The aim is to find the biaxial strain in its plane that brings the band gap of PbO (single layer) to 2.63 eV, within 0.02 eV. We answer this with PBE in VASP. The available settings are limited to -2, -1, 0, +1 and +2 %.

Our starting point is 0 %, with a result of 2.50 eV. The result lies below the target, so we probe −1 % to see which way the value moves. This run gives 2.59 eV. Since the previous step falls short, we proceed in the same direction to −2 %, which yields 2.70 eV. Between −2 % and −1 %, two adjacent settings, the result passes the target of 2.63 eV, but neither run lands within the tolerance. We report −1 % as the closest, with 2.59 eV. Linear interpolation places the target at about −1.4 %.